### Finding the share of K replaced by Cs that gives K2PO3F (Pnma) a chosen density

At which share of K replaced by Cs does K2PO3F (Pnma) reach a density of 2.619 g/cm³, within 0.080 g/cm³? We answer this with PBEsol calculations in VASP. We can run at 0, 25, 50, 75 and 100 % only.

We start at 100 % and obtain 4.213 g/cm³.

Since the opening run used a limiting setting and its value was too high, only one side is left to try. Running 50 % next gives 3.543 g/cm³.

The direction was right, so we push on to 0 %, which gives 2.578 g/cm³.

The target of 2.619 g/cm³ is thus met within the tolerance after three runs.

All runs, in the sequence in which they were carried out, are collected here.

| share replaced (%) | density (g/cm³) |
|---|---|
| 100 | 4.213 |
| 50 | 3.543 |
| 0 | 2.578 |